We sought, among 8 single layers, a crystal with an ionisation energy of 5.570 eV to within 0.200 eV. Candidates were calculated one after another with rSCAN using GPAW 26.7.0. As a starting point, the table below lists the band gap of each candidate as obtained in earlier calculations.

\begin{tabular}{lr}
\hline
candidate & band gap (eV) \\
\hline
CdF2 & 4.56 \\
ZnCdI4 & 2.60 \\
PbI2 & 2.86 \\
GaS & 2.79 \\
ZnCdF4 & 4.63 \\
AlBAs2 & 1.76 \\
CaH2O2 & 4.45 \\
SnSe & 1.50 \\
\hline
\end{tabular}

Earlier results establish a tendency within single layers: those with a larger band gap mostly have a higher ionisation energy. The candidates were chosen with this in mind.

The search started with SnSe, whose ionisation energy comes out as 4.818 eV. With the value below the target, the search moved to AlBAs2, a crystal with a larger band gap (1.76 eV), which gives 5.340 eV. Since the result is too low, ZnCdI4, whose band gap is larger at 2.60 eV, was calculated next, giving 6.585 eV. With the target set at 5.570 eV, the search did not yield a matching crystal. The rule applied throughout, together with the results obtained, constrains the band gap of the wanted crystal to lie between 1.76 eV and 2.60 eV. None of the candidates not yet examined falls in this window, and the best approximation remains AlBAs2, with 5.340 eV.